Here the question is which of 9 crystals that contain aluminium reaches a mean nearest-neighbour distance of 2.722 Å, within 0.040 Å. The candidates are calculated with PET-MAD-S 1.6 in UPET, one at a time.

Each candidate's mean atomic mass is known in advance. The values are as follows.

| candidate | structure | mean atomic mass (u) |
|---|---|---|
| Sc3Zn2AlO8 | R-3m | 30 |
| TiAlAgPd | F-43m | 72 |
| Al3Ag | P-6m2 | 47 |
| Al2Te3 | R-3c | 87 |
| NbAlO4 | P-4m2 | 31 |
| AlN | P4_2/mnm | 20 |
| AlBP2 | P-4m2 | 25 |
| Al6Ag | R-3 | 39 |
| AlInBN3 | P3m1 | 32 |

The choice is guided by earlier results for crystals that contain aluminium. In these, a higher mean atomic mass mostly comes with a larger mean nearest-neighbour distance.

1. The first candidate is NbAlO4, with a mean nearest-neighbour distance of 1.896 Å.
2. As the value falls short of the target, a crystal with a higher mean atomic mass is chosen next. This is TiAlAgPd, at 72 u, and the result is 2.732 Å.

With this result the search ends: this crystal is the one that was looked for.